### Which of the crystals that contain phosphorus has the wanted longitudinal speed of sound: work so far

We are looking for a crystal among 16 crystals that contain phosphorus whose longitudinal speed of sound is 5.7 km/s, to within 0.1 km/s. Each candidate is calculated with PET-MAD-S 1.6+D3(BJ) in UPET, one after the other.

To guide the choice, the table gives the mean atomic mass of every candidate, which we already have.

```
candidate	mean atomic mass (u)
GaIn2SbP2 (P3m1)	80.5
Al3Ga3Sb3As2P (P31m)	69.7
Ga3In3Sb2P4 (Cm)	76.8
AlB2PN2 (Cm)	17.9
AlTlAsP (P3m1)	84.3
Al2BAsP2 (P3m1)	33.6
AlGa4P5 (I-4)	46.1
Al5SbAs3P (Imm2)	51.2
Al6As5P (P3m1)	47.3
Al2B3As3P2 (Cm)	37.3
AlP (zinc blende)	29.0
Al3InSbAsP2 (Pmm2)	56.8
Al7Sb4P3 (R3m)	54.9
AlGa2P3 (P3m1)	43.2
Ga6In6Sb9As2P (P1)	99.3
In3AsP2 (Imm2)	80.2
```

Among crystals that contain phosphorus, a higher mean atomic mass has mostly gone together with a lower longitudinal speed of sound in earlier results. That trend helps decide which candidate to try next.

The search begins with AlB2PN2, with a longitudinal speed of sound of 8.0 km/s. That is too high, so the next candidate should have a higher mean atomic mass. We chose Al3InSbAsP2, whose mean atomic mass is 56.8 u, and it gives 5.4 km/s. The last two results define a straight line that reaches the target at a mean atomic mass of about 52.3 u. Among those left, Al5SbAs3P is closest (51.2 u), and its result is 5.7 km/s. That matches the target of 5.7 km/s within the tolerance, and the search ends after three runs.